Our aim is to tune the pressure until the lattice thermal conductivity at 300 K of SiO2 (P3_121) equals 10.2 W/(m K) within 0.3 W/(m K), with every step computed using PET-OMAD-S in UPET 0.3.1. The calculations, however, can only be carried out at 0, 2, 4 and 8 GPa, and at no other settings.

The first run, at 0 GPa, gives 5.7 W/(m K). An extreme setting was used for the first run, and the value it produced is too low. This leaves settings on one side only, and the natural next step is 2 GPa. That run gives 8.3 W/(m K). A straight line through the last two runs reaches the target at about 3.5 GPa. The nearest available setting is 4 GPa, and there the result is 10.1 W/(m K). Since this is within the tolerance, no further runs are needed, and the search ends after three runs.